Finding the pressure that gives BaZnF4 (R-3m) a chosen minimum direct gap

This section finds the pressure at which the minimum direct gap of BaZnF4 (R-3m) comes to 4.63 eV, within 0.04 eV, using calculations with PBE+D3(BJ) in VASP 6.6.1. Calculations are available only at 0, 5, 10 and 15 GPa.

The search begins at 5 GPa, which gives 4.55 eV. Too low so far. A second run at 0 GPa is needed to see which way to go, and it gives 4.19 eV. Going the other way, the next run is at 15 GPa, which gives 5.08 eV. The runs at 5 GPa and 15 GPa lie on either side of the target, so 10 GPa, between them, is tried. It gives 4.77 eV. The settings 5 GPa and 10 GPa are neighbours, and the target of 4.63 eV lies between their results, yet neither result falls within the tolerance. The closer of the two is 5 GPa, with 4.55 eV. A straight line between the two results would reach the target at about 6.8 GPa.